Problem: which of 9 crystals that contain tellurium has a maximum zone-centre phonon frequency without LO shift of 278.53 cm⁻¹, within 4.00 cm⁻¹? We calculate the maximum zone-centre phonon frequency without LO shift one candidate at a time, with MACE-MPA-0 in MACE 0.3.16.

Each candidate's mean atomic mass is given below. These values are known before the search begins.

| candidate | structure | mean atomic mass (u) |
|---|---|---|
| GeSnTeS | P4/mmm | 88 |
| Ge2TeS3 | Ima2 | 62 |
| Mg6Te5Se | P3m1 | 72 |
| MgFeTe2 | P-4m2 | 84 |
| Zn4Te2SeS | R3m | 78 |
| Zn5Te4S | R3m | 87 |
| MnCoTeSe | P3m1 | 80 |
| PtPbTeS | R3m | 140 |
| Mg3PbTe2Se2 | Cm | 87 |

Earlier results give us a guide for crystals that contain tellurium. In them, the mean atomic mass and the maximum zone-centre phonon frequency without LO shift mostly move in opposite directions. So a higher mean atomic mass points to a lower maximum zone-centre phonon frequency without LO shift. A first calculation for MnCoTeSe yields a maximum zone-centre phonon frequency without LO shift of 173.85 cm⁻¹. This is too low. So we choose a crystal with a lower mean atomic mass: Ge2TeS3, with 62 u. It gives 289.46 cm⁻¹. A linear estimate from the last two results suggests a mean atomic mass of about 64 u. Among those left, Mg6Te5Se is nearest, at 72 u. Its result is 275.19 cm⁻¹. This lies within the tolerance. The search therefore stops at this crystal.